This search looked for the thickness of a film with (100) faces that brought the minimum direct gap of SrCaH4 (Pmn2_1) to 5.04 eV, with a tolerance of 0.03 eV, using PBE0@PBE in GPAW 26.7.0. These calculations started from structures that had already been relaxed with PBE. Calculations could be carried out only at 3.7, 5.6, 7.5 and 9.3 Å.

Starting at 3.7 Å, the calculated value was 5.41 eV. A value that was too high came from the first run, which had used the setting at the end of the range. The search therefore continued with 7.5 Å on the only side left, and this run gave 4.85 eV.

The runs at 3.7 Å and 7.5 Å enclosed the target. A run at 5.6 Å, between them, gave 5.06 eV. This value was accepted as within the tolerance, which ended the search.